We search among 8 crystals that contain oxygen for one with an effective hole mass of 1.578 mₑ within 0.100 mₑ, computing one candidate at a time with SCAN in VASP. A relaxation with r2SCAN precedes these calculations and fixes the structures. The following table gives the minimum direct gap of the candidates, as obtained in earlier calculations.

| candidate | structure | minimum direct gap (eV) |
|---|---|---|
| HfGe4SnO8 | P2/m | 2.0 |
| ZrHf2TiO8 | Pmm2 | 3.2 |
| Mg2SiH2O5 | Imm2 | 5.3 |
| ZrSiGe2O6 | Amm2 | 3.5 |
| K3TaO8 | I-42m | 3.9 |
| ScHf2TaO8 | I-4 | 4.4 |
| BaZrO3 | I4/m | 3.8 |
| YNbO4 | P2/c | 4.1 |

Earlier results for crystals that contain oxygen show that those with a larger minimum direct gap mostly have a larger effective hole mass. This guides the choice of the next candidate.

The first candidate is K3TaO8, and its effective hole mass comes out as 3.909 mₑ. To lower the result, we pick ZrHf2TiO8, whose minimum direct gap is smaller at 3.2 eV. The calculation gives 1.624 mₑ. This crystal is the one the search looks for, and the search ends after two runs.